Choosing the strain along [1-100] under uniaxial stress that gives LaAlS3 (R-3c) a target transverse strain

Let us find the strain along [1-100] under uniaxial stress at which LaAlS3 (R-3c) reaches a transverse strain of -0.483 %, to within 0.090 %. We try settings one at a time, calculating each with UPET 0.3.1 at the PET-MAD-S 1.6 level. For this exercise, a calculation can be done at -3, -1.5, +1.5 and +3 %, but not in between or beyond these values.

Run one is at +3 % and yields -0.739 %.

With the result too low, we use a piece of physics: a crystal that is stretched in one direction usually shrinks across it. That puts the next setting at -1.5 %, and the calculation gives 0.594 %.

A linear estimate from the last two runs puts the target at roughly +2.1 %. The nearest setting we can use is +1.5 %, which gives -0.275 %.

No setting meets the target. The neighbouring settings +1.5 % and +3 % give results on either side of -0.483 %, yet both miss the tolerance. Of the two, +1.5 % comes closest with -0.275 %. Drawing a straight line between them, we would expect the target at about +2.2 %.

All of the runs so far are collected in the following table, listed in the order they were made.

```
strain (%)	transverse strain (%)
3	-0.739
-1.5	0.594
1.5	-0.275
```